Question for this entry: at which strain along [001] under uniaxial stress does the volume per atom of SrEuO2 (P2/m) come to 17.02 Å³ (within 0.02 Å³)? I answer it with PBE runs in the unnamed code. My runs have to be done at one of 0, +1.2, +2.4 and +3.6 %.

First setting tried: 0 %. Result: 16.90 Å³. Result is too low. From physics, stretching a crystal usually gives it more volume. Next I ran +1.2 %, and it gave 17.01 Å³. Good enough: the result is within tolerance, and I made two runs in total.